The question was at which biaxial strain in the (100) plane the volume per atom of Ga2AsP (P-4m2) would reach 21.65 Å³, within 0.05 Å³, and we answered it with PET-OMAD-S calculations in UPET 0.3.1. Only the settings -1, 0, +1 and +2 % are admissible for the calculations.

We started at 0 % and got 21.37 Å³. Since stretching a crystal usually gives it more volume, and our value was too low, we went to +2 % next. It came out at 21.99 Å³. From the last two runs, a linear estimate gave about +0.9 %. We could not run exactly there, so we took +1 % and got 21.67 Å³. That was within the tolerance, so we stopped there.

The runs we described are gathered here in the order in which we carried them out.

| strain (%) | volume per atom (Å³) |
|---|---|
| 0 | 21.37 |
| 2 | 21.99 |
| 1 | 21.67 |